# Finding the biaxial strain in the (0001) plane that gives SrCa2F6 (P-3m1) the wanted volume per atom

Using PBEsol in the unnamed plane-wave code, we look for the biaxial strain in the (0001) plane at which the volume per atom of SrCa2F6 (P-3m1) equals 13.74 Å³ to within 0.03 Å³. Keep in mind that calculations are available only at -3.6, -2.4, -1.2 and 0 %, so the answer has to be one of these settings.

A first run at 0 % gives 14.15 Å³. So far the result is too high. Recall that stretching a crystal usually gives it more volume. Following that, we try -1.2 % next and obtain 13.97 Å³.

A linear estimate from the last two points puts the target near -2.7 %. We take the closest setting, -2.4 %, and obtain 13.81 Å³. Not far enough yet. A run further along, at -3.6 %, yields 13.65 Å³. No setting meets the tolerance. The target of 13.74 Å³ lies between the results for -3.6 % and -2.4 %, which are neighbouring settings, but neither result is close enough. The closer of the two is -2.4 %, with 13.81 Å³. A straight line between the two results reaches 13.74 Å³ at about -2.9 %.